# Reaching a chosen in-plane stress in Sr3ZrHf2O9 (P4/mmm) by adjusting the biaxial strain in the (001) plane

We determine the biaxial strain in the (001) plane at which the in-plane stress of Sr3ZrHf2O9 (P4/mmm) reaches −10.66 GPa within 2.00 GPa, using r2SCAN calculations in VASP. The accessible settings are limited to -3, -1.5, +1.5 and +3 %.

The first run, at +1.5 %, gives 5.67 GPa. At this stage the result is too high. It is known that more stretching needs more tensile stress. The search therefore moves to −3 %, which yields −14.57 GPa.

From a straight line through the two latest results, the target lies near −2.1 %. We use −1.5 %, the closest setting, and obtain −6.69 GPa. Although the target of −10.66 GPa falls between the results for −3 % and −1.5 %, neither neighbouring setting is within the tolerance. The nearest result, −14.57 GPa, comes from −3 %. Interpolating linearly gives an estimate of about −2.3 %.